So here's the problem: for V4GaS8 (F-43m), what biaxial strain in the (001) plane gives a density of 4.12 g/cm³, to within 0.01 g/cm³? We'll work it out with PET-OMAD-S calculations in UPET. Runs exist for -1.5, -0.75, 0, +0.75 and +1.5 %. Those are the only settings we can pick from.

At 0 %, the first calculation comes out at 4.09 g/cm³.

The value so far is too low. We know that stretching a crystal usually lowers its density, so the next setting should lie on the side that corrects this. That points to −1.5 %, which gives 4.16 g/cm³.

A linear estimate from the last two points puts the target near −0.64 %. So we go to −0.75 %, the closest available setting, and get 4.12 g/cm³.

Since this is within the tolerance of the target value, there is no need for another run.